Calculations with LAK in VASP, carried out for one candidate at a time, are used to find which of 15 crystals that contain germanium has a minimum direct gap of 5.507 eV within 0.100 eV. All structures had been relaxed with r2SCAN prior to the calculations reported here.

Already known for all candidates is the mean atomic mass, shown in the table below.

| candidate | structure | mean atomic mass (u) |
|---|---|---|
| Si3Ge2 | Imm2 | 45.90 |
| K2GeBr6 | P2_1/c | 70.03 |
| Ge2SnTe2Se | P3m1 | 99.69 |
| Hf3GeO8 | P2/m | 61.34 |
| Cu2GePbS4 | I-4 | 66.90 |
| Si6Ge5C | Cm | 45.31 |
| CsGeI3 | P4/mbm | 117.25 |
| Ge4PbTe2Se3 | I4mm | 98.98 |
| GeO2 | Pccn | 34.88 |
| Si5Ge6Sn | Cm | 57.91 |
| SiGe4Sn | I-4m2 | 72.89 |
| Si3Ge2SnC2 | Pm | 46.53 |
| SiGe2SnO8 | Cmmm | 35.00 |
| Si3GeO8 | C2 | 23.74 |
| Ge2Sb2S5 | Cm | 61.01 |

In earlier work on crystals that contain germanium, crystals with a higher mean atomic mass were mostly found to have a smaller minimum direct gap. The search uses this tendency to select candidates.

For the first candidate, Ge2Sb2S5, the calculation gives 0.469 eV. The value lies below the target. The search therefore moves to Si3GeO8, with a lower mean atomic mass of 23.74 u, and obtains 5.532 eV. This crystal is therefore the one sought, and the search ends.